Using VASP 6.6.1 with PBE, several runs were made to find the biaxial strain in the (001) plane at which GaIn4Sb3As2 (R3m) has a density of 5.10 g/cm³, allowing a difference of 0.01 g/cm³. No settings other than 0, +1, +2 and +3 % can be used in the calculations.

A first run is made at +2 %, and it gives 5.18 g/cm³. The current result is too high. From physics it is known that stretching a crystal usually lowers its density. Following this, the next run used +3 % and gave 5.10 g/cm³. This meets the target of 5.10 g/cm³ within the tolerance, and the search ends.